The aim is to find, among 10 crystals that contain silicon, one with an electronic permittivity of 2.3 within 0.2. Candidates are calculated one at a time with PBEsol in Quantum ESPRESSO 7.5. For each candidate, previous calculations provide the minimum direct gap, as shown below.

| candidate | structure | minimum direct gap (eV) |
|---|---|---|
| TiSi2O6 | C2 | 4.393 |
| SiC5 | P3m1 | 3.063 |
| Ge2SiN4 | Imma | 2.321 |
| Ge2SiN4 | I-42d | 2.665 |
| SiO2 | Pna2_1 | 5.707 |
| Si5GeN8 | F-43m | 3.469 |
| ZrSiO4 | F-43m | 5.015 |
| Si5GeN8 | I-4 | 3.796 |
| ZrSiO4 | Pmc2_1 | 3.025 |
| SiGeN2O | Cc | 3.827 |

Within crystals that contain silicon, earlier data show that crystals with a larger minimum direct gap mostly have a lower electronic permittivity. This is used to direct the search.

Starting with Si5GeN8 (I-4), the result is 4.9. The value lies above the target. The next candidate has a larger minimum direct gap: SiO2, at 5.707 eV, which gives 2.3. This crystal is the one sought, and the search ends here.